**Search over share of C replaced by Ge for a target volume per atom in SiC (zinc blende)**

At which share of C replaced by Ge does the volume per atom of SiC (zinc blende) come to 10.683 Å³, within 0.600 Å³? PBE calculations in Quantum ESPRESSO 7.5 were used to find out. Runs were restricted to 0, 25, 50, 75 and 100 %.

The search started at 50 %, which gave 15.336 Å³. The result exceeded the target, and a single run did not show which way to go. A second run at 75 % gave 18.471 Å³. The last step went the wrong way, so the next run was at 0 %, on the other side. It gave 10.498 Å³. The result met the target of 10.683 Å³ within the tolerance, so no further runs were made.